## Log: band gap of ScAl2InN4 (Pm) as a function of biaxial strain in the (100) plane

I am searching for the biaxial strain in the (100) plane that brings the band gap of ScAl2InN4 (Pm) to 2.56 eV, within 0.01 eV. Each run is an SCAN calculation in GPAW. All geometries come from an earlier relaxation with PBEsol. Runs are possible at 0, +0.5, +1 and +1.5 % and at no other setting.

The first run, at 0 %, gives 2.63 eV. My starting point was already at the end of the range, and the result there was too high. That leaves only one direction to go, so the next run was +0.5 %, which gave 2.56 eV. Good enough: the result is within tolerance, and I made two runs in total.